## A target change in volume per atom sought across bismuth-doped crystals

Calculations with PET-OMat-S in UPET 0.3.1 are used to find, among 13 bismuth-doped crystals, one whose change in volume per atom equals 4.1 % within 0.1 %. One candidate is calculated at a time. The distance to the site's neighbours of each candidate is known from earlier calculations and is listed below.

```
candidate   crystal structure                                                              defect  mean distance to neighbours (Å)
Si2Ge                    C2/m                                          Bi-doped, cell of 24 atoms                            2.666
Ti2TaSi3C6               P3m1                                          Bi-doped, cell of 36 atoms                            2.344
ZnS               zinc blende                                          Bi-doped, cell of 32 atoms                            2.627
ScTaGe2Te2               P4mm                                          Bi-doped, cell of 24 atoms                            2.935
ZrO2                 P4_2/nmc                                          Bi-doped, cell of 24 atoms                            2.233
Ge2SiN4                  Imma                                          Bi-doped, cell of 28 atoms                            2.179
Ca3GeO                   Imma                                          Bi-doped, cell of 30 atoms                            3.445
Hf3Ge3N8                  P-6                                          Bi-doped, cell of 28 atoms                            2.209
ZrMn2SnO6                  R3                                          Bi-doped, cell of 40 atoms                            2.331
TiZnO3                    R3c                                          Bi-doped, cell of 40 atoms                            2.190
CdSnF6                    R-3  Bi-doped, +3% biaxial strain in the (0001) plane, cell of 32 atoms                            2.180
Si4GeC                   P3m1  Bi-doped, −2% biaxial strain in the (0001) plane, cell of 24 atoms                            2.626
Sr3GeO5                 P-43m                                          Bi-doped, cell of 36 atoms                            2.130
```

Among bismuth-doped crystals, a larger distance to the site's neighbours has mostly gone with a smaller change in volume per atom in earlier results, and the search uses this as a guide. Bi-doped Si4GeC is taken first. Its change in volume per atom comes out as 2.5 %. This result is too low. A crystal with a smaller distance to the site's neighbours is therefore next. This is Bi-doped Sr3GeO5, with a distance to the site's neighbours of 2.130 Å. It gives 4.1 %. The result is close enough to 4.1 %, so this is the crystal that was looked for. The search took two runs.